# Which of the crystals that contain silver has the wanted effective electron mass

We now ask which of 11 crystals that contain silver has an effective electron mass of 0.18 mₑ, within 0.03 mₑ. The effective electron mass is calculated with PBEsol in SIESTA 5.4.2, one candidate at a time. From earlier calculations, the band gap of each candidate is already known. The values are listed below.

```
candidate    structure  band gap (eV)
CsRbInAgCl6      F-43m            0.8
Ag3PS4          Pmn2_1            1.2
CaAgTeF         P4/nmm            1.5
AgAuI2            P3m1            0.4
NaAgRe2O8          I-4            2.3
ScTa2AgO7       P4/mmm            1.5
Li2AgCl3          Immm            2.7
Na3Ag3I2O2       P-4m2            0.5
CdAg6Cl8         Fm-3m            1.1
BeGaAgS3           P-1            2.0
YAgTeS             R3m            1.1
```

In earlier results for crystals that contain silver, crystals whose band gap is larger mostly have an effective electron mass that is larger. This gives us a reasonable order in which to try the candidates.

1. We start the search with ScTa2AgO7 and obtain 0.50 mₑ.
2. Since the value is too high, the next candidate should have a smaller band gap. We take CsRbInAgCl6, with 0.8 eV, which gives 0.26 mₑ.
3. The last two results give a linear estimate. The target should lie at a band gap of about 0.6 eV. Among those left, Na3Ag3I2O2 is closest at 0.5 eV. It yields 0.23 mₑ.
4. The result is above the target. We therefore choose a candidate with a smaller band gap, namely AgAuI2 at 0.4 eV, and obtain 0.07 mₑ.

At this point the search has found no crystal that fits. The wanted band gap should lie between 0.4 eV and 0.5 eV, as the results and the guiding rule indicate, and no candidate left to try lies in that range. Across four runs, the closest value was 0.23 mₑ, for Na3Ag3I2O2.